Among 12 crystals that contain hafnium, a crystal is sought with a density of 3.65 g/cm³, within a tolerance of 0.30 g/cm³. The density of each candidate is calculated in turn with MACE-MPA-0, using MACE. The following table lists the candidates together with their known mean atomic mass.

| candidate | structure | mean atomic mass (u) |
|---|---|---|
| CsYHf2O6 | P4/mmm | 67.48 |
| ZrHf3N4 | Pmmm | 85.34 |
| Ba2Hf2SO5 | Pmmm | 74.37 |
| ZrHf3O8 | P-42m | 62.89 |
| ZrHfTi6Si8 | Cmmm | 48.85 |
| HfTiSe4 | P-4m2 | 90.37 |
| ZrHfO4 | P2_1/m | 55.62 |
| HfGeSn2O8 | P-4m2 | 51.38 |
| ZrHfCN | Pmn2_1 | 73.93 |
| ZrHfMo4N6 | P3m1 | 61.46 |
| HfSiSnO6 | P2 | 46.81 |
| Hf2Ir | I4/mcm | 183.07 |

In earlier results for crystals that contain hafnium, the mean atomic mass and the density mostly rise together, those with a higher mean atomic mass having a higher density. This serves as a guide to the choice. The first calculation, for ZrHfCN, gives a density of 9.95 g/cm³. Being too high, this value points to a crystal with a lower mean atomic mass. HfSiSnO6, with 46.81 u, is calculated next and gives 3.84 g/cm³. Accordingly, this is the crystal that was looked for, and no further candidates need be examined.